This memo records a search for the pressure at which Ga2InP3 (R3) has a lattice parameter a of 6.977 Å, within 0.010 Å, using revPBE in SIESTA. Runs are available only at the following settings: 0, 1.5, 3 and 4.5 GPa.

Starting at 0 GPa, the calculation gives 6.999 Å. Value so far: too high. Known behaviour: pressure usually shortens the lattice parameters. Next setting: 1.5 GPa, result 6.946 Å. The results for the adjacent settings 0 GPa and 1.5 GPa enclose 6.977 Å, yet each lies outside the tolerance. The closest result belongs to 0 GPa and amounts to 6.999 Å. Joining the two results by a straight line gives an estimate of about 0.6 GPa for the target.